## ZnBeS2 (P3m1): in-plane stress controlled by biaxial strain in the (0001) plane

Which biaxial strain in the (0001) plane gives ZnBeS2 (P3m1) an in-plane stress of -2.8 GPa, to within 0.5 GPa? PBEsol runs in VASP settle this. The accessible settings are limited to -3, -1.5, +1.5 and +3 %.

First run: +1.5 %, giving 2.5 GPa. The result so far is too high. As more stretching needs more tensile stress, the search moves to -1.5 %, which yields -2.8 GPa. The result is close enough to -2.8 GPa, and the search is complete after two runs.